Picking out one of the crystals that contain tin by its bulk modulus

Among 9 crystals that contain tin, I looked for one with a bulk modulus of 117 GPa (within 3 GPa), calculating the candidates one after another with PET-OMat-S in UPET 0.3.1. Earlier calculations already give the volume per atom for every candidate, as listed here:

```
candidate,volume per atom (Å³)
CuAgSnBi (Pmm2),23.1
FeIr3Sn4 (R3),17.5
Ge4SnC3 (P3m1),16.1
ZrHfSn2O8 (Pm),19.1
Lu5Sn3 (P6_3/mcm),26.5
Ni3Sn2BiSb (Cm),19.1
Mg2GeSnN4 (Pc),13.2
SiSn (rock salt),22.7
CuSn (NiAs type),19.4
```

Earlier results for crystals that contain tin show that those with a larger volume per atom mostly have a lower bulk modulus, which helps guide the choice of the next candidate.

1. First up is CuAgSnBi, with a result of 60 GPa.
2. The result is too low, so a crystal whose volume per atom is smaller comes next. That is Ge4SnC3 (16.1 Å³), which gives 91 GPa.
3. As the result lies below the target, the search continues with Mg2GeSnN4, where the volume per atom is smaller at 13.2 Å³, and obtains 128 GPa.

Going by the results so far and the rule that guided the search, the crystal we want should have a volume per atom somewhere between 13.2 Å³ and 16.1 Å³, but none of the candidates still untried falls in that range. The closest result came from Mg2GeSnN4, at 128 GPa, so this is where the search ends after three runs.